### Searching among crystals that contain selenium for a set value of band gap

This search covers 11 crystals that contain selenium. The target is a band gap of 1.69 eV, within 0.10 eV. PBEsol+D3(BJ) calculations in SIESTA are run for one candidate at a time. For every candidate, the mean atomic mass is known in advance. It is listed below.

```
candidate           mean atomic mass (u)
CdSe (zinc blende)                 95.69
Zn2HgTe2Se (P3m1)                 110.92
Na4Mg2Se3S (Fmm2)                  40.95
Ga2TeSe (P-6m2)                    86.50
Cu2Se (Pn-3m)                      68.69
Zn2SeS (Ima2)                      60.45
ZnAlAsSe (R3m)                     61.56
HgCdSe2 (P-4m2)                   117.74
Na4Mg2SeS3 (Fmm2)                  31.57
CdCu2SnSe4 (I-4)                   84.26
Na2MgSe2 (P-4m2)                   45.65
```

Earlier results indicate a rule for crystals that contain selenium. Those with a higher mean atomic mass mostly show a smaller band gap. The search relies on this rule.

1. The search begins with Ga2TeSe, which gives a band gap of 0.19 eV.
2. The result falls short of the target. So we choose Na2MgSe2, whose mean atomic mass is lower at 45.65 u. Its result is 2.44 eV.
3. From a linear estimate through the last two points, the target lies at a mean atomic mass of about 59.27 u. Zn2SeS, at 60.45 u, comes closest and returns 1.75 eV.

The tolerance is met by this crystal. The search took three runs in total.